Strain along [0001] under uniaxial stress needed to reach a target band gap in InSb (wurtzite)

We look for the strain along [0001] under uniaxial stress at which the band gap of InSb (wurtzite) equals 0.31 eV, allowing a tolerance of 0.01 eV. The answer comes from calculations with HSE12s in VASP. The data set covers the settings -2.4, -1.2, 0, +1.2 and +2.4 % and no others.

We begin at 0 %, where the calculation gives 0.40 eV.

This is too high, and with only one run it is not yet clear which way to go. A second run is therefore made at -2.4 %, giving 0.51 eV.

From the last two runs, a linear estimate places the target at roughly +2.0 %. The next run is at +2.4 %, the closest available setting, and yields 0.24 eV.

Drawing a straight line through the last two points gives about +1.2 % for the target. The nearest setting we can use is +1.2 %. It gives 0.31 eV.

The run at +1.2 % gives 0.31 eV, which meets the target. In total the search needed four runs.